Which of 8 crystals of space group R-3m has a net spin moment per atom of 0.520 μB, within 0.030 μB? The net spin moment per atom is calculated with PBE in FLEUR, one candidate at a time. Before these calculations, the structures had been relaxed with LDA.

The table gives the density of states near the Fermi level of the candidates, known from earlier calculations.

\begin{tabular}{lr}
\hline
candidate & DOS within 0.2 eV of the Fermi level (states/eV per atom) \\
\hline
CoPt & 0.989 \\
FeW3 & 0.775 \\
Sm2YZn4Cd & 1.855 \\
TaCrC2 & 0.557 \\
CoNiPt2Si2 & 0.684 \\
NiPt & 1.419 \\
NaSmS2 & 1.692 \\
NiPd & 1.496 \\
\hline
\end{tabular}

The search is guided by a trend seen in earlier results for crystals of space group R-3m: where the density of states near the Fermi level is higher, the net spin moment per atom is mostly larger as well. First comes TaCrC2. Its net spin moment per atom is 0.388 μB. The value is too low. With a higher density of states near the Fermi level of 0.684 states/eV per atom, CoNiPt2Si2 is next and gives 0.308 μB. This goes against the rule of thumb: the value for CoNiPt2Si2 lies further from the target. Other factors besides the density of states near the Fermi level play a part. Since the value lies below the target, CoPt is chosen next for its higher density of states near the Fermi level of 0.989 states/eV per atom. It yields 1.044 μB. The last two results, joined by a straight line, call for a density of states near the Fermi level near 0.772 states/eV per atom. Among those left, FeW3 (0.775 states/eV per atom) is closest. It gives 0.538 μB. Its result meets the target of 0.520 μB within the tolerance, and the search among the crystals ends.